Using PBE+D3(BJ) in the unnamed code, we look for the biaxial strain in the (100) plane at which the density of In8TeSe6S (Cm) equals 5.40 g/cm³ to within 0.01 g/cm³. Keep in mind that calculations are available only at -1.6, -0.8, 0, +0.8 and +1.6 %, so the answer has to be one of these settings.

A first run at +1.6 % gives 5.32 g/cm³. So far the result is too low. Recall that stretching a crystal usually lowers its density. Following that, we try +0.8 % next and obtain 5.37 g/cm³. Fitting a straight line to the last two results suggests +0.32 %. Rounding to the nearest available setting, we run 0 % and get 5.42 g/cm³. There is no setting that works. The target of 5.40 g/cm³ falls between the results of the neighbouring settings 0 % and +0.8 %, and neither result is close enough. We take 0 %, the closer of the two, which gives 5.42 g/cm³. Connecting the two results with a straight line, the target is reached at about +0.32 %.